Finding the pressure that gives Ti3CrCN3 (Cm) the wanted change in volume per atom

I looked for the pressure at which Ti3CrCN3 (Cm) has a change in volume per atom of -1.038 %, allowing 0.080 % either way, using r2SCAN in the unnamed plane-wave code. Only the settings 1.5, 3, 4.5 and 6 GPa can be run, and no values in between.

At 1.5 GPa, the first calculation gave -0.532 %. With the extreme setting of the first run giving too high a result, every remaining candidate lay on a single side of it. Of these, 4.5 GPa was tried next, and the calculation returned -1.562 %. A linear estimate from the last two runs places the target at about 3.0 GPa. I ran the nearest available setting, 3 GPa, and obtained -1.069 %. With this result the target is met within the tolerance, after three runs.